### Strain along [010] under uniaxial stress required for a given volume per atom of ReW3 (Immm)

The target is a volume per atom of 15.43 Å³ ± 0.01 Å³ for ReW3 (Immm). The strain along [010] under uniaxial stress is varied, and each setting is evaluated with PBEsol in SIESTA 5.4.2. Only the settings -1.6, -0.8, 0, +0.8 and +1.6 % can be used for the runs.

The search was started at 0 %, where a value of 15.48 Å³ was obtained. Because stretching a crystal usually gives it more volume, a result that is too high indicates on which side the next setting lies. -1.6 % was therefore run, giving 15.39 Å³. Joining the last two results by a straight line puts the target at roughly -0.89 %. At -0.8 %, the nearest available setting, the result was 15.44 Å³. This lies within the tolerance, and the search was completed.